Which of 12 crystals of space group R-3c that contain oxygen reaches a lattice parameter a of 4.6872 Å, within 0.0400 Å? To answer this, the lattice parameter a is calculated with AM05 in SIESTA, one candidate after another.

The table below lists the candidates together with their mean atomic mass, which is already known.

```
candidate  mean atomic mass (u)
LaAlO3                       43
LiBiO3                       53
In2O3                        56
TiBO3                        21
La2O3                        65
ScAlO3                       24
Ga2O3                        37
Al2O3                        20
LuBO3                        47
ZnCO3                        25
VBO3                         22
ScBO3                        21
```

Among crystals of space group R-3c that contain oxygen, a higher mean atomic mass has mostly gone together with a larger lattice parameter a in earlier results, which provides a guide for the search.

Starting with In2O3, the calculation gives a lattice parameter a of 5.5682 Å. Since this is too high, a crystal with a lower mean atomic mass is taken next: ZnCO3, with a mean atomic mass of 25 u, which gives 4.6749 Å. This crystal thus meets the target of 4.6872 Å, which concludes the search.